Search for a target band gap among crystals of space group I-4m2 that contain sulfur

Among 13 crystals of space group I-4m2 that contain sulfur, a crystal with a band gap within 0.1 eV of 0.9 eV is sought. Each candidate is calculated in turn with PBE, using GPAW 26.7.0.

The following table gives each candidate with its mean nearest-neighbour distance, taken from earlier calculations.

\begin{tabular}{lr}
\hline
candidate & mean nearest-neighbour distance (Å) \\
\hline
Cd3Te2S & 2.7268 \\
SnAs2Te2S2 & 2.7285 \\
Zn2CdS3 & 2.3975 \\
HfSnS4 & 2.5403 \\
RbCd2AsS & 2.6948 \\
Zn2HgSe2S & 2.4754 \\
SnBiSbS4 & 2.7753 \\
Zn2CdSe2S & 2.4683 \\
Zn2CdSeS2 & 2.4260 \\
LaAlS3 & 2.5341 \\
MgCd2S3 & 2.5145 \\
Ti4CS & 2.1523 \\
PbBi2Te2S2 & 2.9527 \\
\hline
\end{tabular}

For crystals of space group I-4m2 that contain sulfur, earlier results indicate that the band gap is mostly smaller where the mean nearest-neighbour distance is larger. The choice of candidates follows this. The search begins with PbBi2Te2S2. Its band gap is 0.0 eV. Being below the target, this calls for a smaller mean nearest-neighbour distance. RbCd2AsS, at 2.6948 Å, gives 0.0 eV. The result falls short of the target. The next candidate therefore has a smaller mean nearest-neighbour distance: Zn2CdSeS2 (2.4260 Å), which gives 1.2 eV. Joining the last two results by a straight line gives about 2.4932 Å as the mean nearest-neighbour distance for the target. Zn2HgSe2S, with 2.4754 Å, is nearest among those left and gives 0.4 eV. A straight line through the last two results puts the target at a mean nearest-neighbour distance of about 2.4445 Å. Of the remaining candidates, Zn2CdSe2S comes nearest (2.4683 Å) and gives 1.0 eV. This crystal satisfies the tolerance and is the one looked for, and the search concludes after five runs.